I search for the biaxial strain in the (0001) plane that gives CdPbTeSe (R3m) a volume per atom of 29.292 Å³, within 0.040 Å³. The runs use PET-MAD-S 1.6 in UPET. I can run the calculations at 0, +1, +2 and +3 % and at no other settings.

Starting at 0 %, I get a value of 28.730 Å³. At this point the result is too low, and stretching a crystal usually gives it more volume. That points to +1 %, and the run there gives 29.019 Å³. From the last two runs, a linear estimate gives about +1.9 %. The nearest available setting is +2 %, and there I get 29.291 Å³. This lies within the tolerance, so I stop the search.

You can find every run from above in this table, kept in the order in which I made them.

| strain (%) | volume per atom (Å³) |
|---|---|
| 0 | 28.730 |
| 1 | 29.019 |
| 2 | 29.291 |